Target: lattice parameter b of TaNb3Bi4 (Pmm2) equal to 3.7539 Å, tolerance 0.0020 Å. Variable: pressure. Method: PET-MAD-S 1.6+D3(BJ). Program: UPET. Runs are available only at the following settings: 0, 1.5, 3 and 6 GPa.

Starting at 0 GPa, the result is 3.7961 Å. As pressure usually shortens the lattice parameters, a value that is too high indicates on which side to continue. The next run uses 3 GPa and yields 3.7743 Å. From a linear estimate the target lies at about 5.8 GPa. At 6 GPa, the nearest available setting, the value is 3.7540 Å. This value lies within the tolerance around the target of 3.7539 Å, so the search stops here.

Runs, in chronological order:

| pressure (GPa) | b (Å) |
|---|---|
| 0 | 3.7961 |
| 3 | 3.7743 |
| 6 | 3.7540 |